We have 11 films that contain niobium and want the one whose work function is 3.357 eV, within 0.060 eV. Each candidate gets its own PBE calculation in CP2K, one after another.

Each candidate's mean nearest-neighbour distance is already known from earlier calculations, and the table below lists them:

```
candidate        crystal structure                    film  mean nearest-neighbour distance (Å)
Nb2C(11-20)              CdI2 type                   6.2 Å                                2.109
Nb4Mo2C3(10-10)                  –  8 Å, Mo at the surface                                2.125
Zr2TiNbSi4(100)                  –  8 Å, Nb at the surface                                2.516
TaNbN2(010)                   Imm2                   8.6 Å                                2.127
NbVN2(11-20)                  P3m1                   7.8 Å                                1.918
TaNbN(100)                  P4/nmm                   7.8 Å                                2.132
Hf3Nb2Ge10(001)                  –  9 Å, Nb at the surface                                2.662
NbPt2(110)                    Immm                   9.1 Å                                2.699
ZrTiNb2N4(010)                C2/m                   4.7 Å                                2.061
NbSiGeC(11-20)                P3m1                   3.7 Å                                2.056
NbWSi4(010)                 P2_1/m                   9.1 Å                                2.584
```

For films that contain niobium, earlier results show that the mean nearest-neighbour distance and the work function mostly rise together, with a larger mean nearest-neighbour distance going along with a larger work function, and that guides the search.

1. Our first pick is Hf3Nb2Ge10(001). It comes out at 4.231 eV.
2. We're above the target, so we pick TaNbN(100), whose mean nearest-neighbour distance of 2.132 Å is smaller. That gives 3.625 eV.
3. The result is too high, so a crystal with a smaller mean nearest-neighbour distance comes next: NbSiGeC(11-20), with a mean nearest-neighbour distance of 2.056 Å. It gives 3.366 eV.

So this is the crystal we were looking for.